This memo tracks a search: for SrO (rock salt), what isotropic strain brings the shortest interatomic distance to 2.543 Å within 0.005 Å? Each run uses PBE in the unnamed plane-wave code. Keep in mind that the calculations can only be done at -3, -2.5, -2, -1.5, -1, 0, +0.5, +1.5, +2, +2.5 and +3 %.

We start at +2 % and get 2.649 Å. So far the result is too high. We know that stretching the lattice lengthens the bonds, so that points to +1.5 % as the next setting. It gives 2.636 Å. The straight line through the two most recent runs hits the target around -2.08 %. At -2 %, the nearest available setting, we get 2.546 Å. Good enough: it is inside the tolerance band around 2.543 Å, so no further runs are needed.